We search 12 crystals that contain boron for a mean nearest-neighbour distance of 2.023 Å, within 0.020 Å, calculating one candidate at a time with PBE in the unnamed plane-wave code.

The table below gives the known mean atomic mass of every candidate.

```
candidate   structure  mean atomic mass (u)
Al3In2BN6        P3m1                  33.8
InB3O6             C2                  24.3
Ga3In3B2N8         Cm                  43.0
HfB2           P6/mmm                  66.7
Ni2B           I4/mcm                  42.7
VFeB2            Amm2                  32.1
Mg6Zn2BN       P4/mmm                  30.1
Zr3NbB8        P6/mmm                  37.8
AlGaInBSb4         Cm                  88.7
ZrNbB4           Pmmm                  37.9
MnB2           P6/mmm                  25.5
AlBAsN           P3m1                  31.7
```

Earlier results for crystals that contain boron show that those with a higher mean atomic mass mostly have a larger mean nearest-neighbour distance. This trend guides the choice of candidates.

The first candidate is MnB2, with a mean nearest-neighbour distance of 1.902 Å. Being below the target, this calls for a higher mean atomic mass. Al3In2BN6, at 33.8 u, gives 1.874 Å. Contrary to the rule of thumb, Al3In2BN6 lies further from the target. The mean atomic mass alone does not decide the result, and the search goes on. Being below the target, this calls for a higher mean atomic mass. Ni2B, at 42.7 u, gives 2.133 Å. A straight line through the last two results puts the target at a mean atomic mass of about 38.9 u. Of the remaining candidates, ZrNbB4 comes nearest (37.9 u) and gives 2.028 Å. The crystal matches the target value 2.023 Å within the tolerance, which ends the search.